Target: a maximum zone-centre phonon frequency without LO shift of 327.85 cm⁻¹ for ZnS (P6_3mc), within 0.50 cm⁻¹, set by biaxial strain in the (0001) plane. Runs use PBEsol in VASP. The accessible settings are limited to 0, +1.2, +2.4 and +3.6 %.

A first run at 0 % yields 337.90 cm⁻¹. Since the first run, at an extreme setting, came out too high, only the settings on one side remain. Setting +1.2 % follows and gives 332.88 cm⁻¹. A linear estimate from the last two runs puts the target near +2.4 %. The closest setting available is +2.4 %, which gives 329.23 cm⁻¹. Not far enough yet. Continuing to +3.6 % gives 326.76 cm⁻¹. The search ends without a match. Settings +2.4 % and +3.6 % are neighbours whose results bracket 327.85 cm⁻¹, yet both fall outside the tolerance. Closest is +3.6 %, at 326.76 cm⁻¹, and a straight line between the two results meets the target near +3.1 %.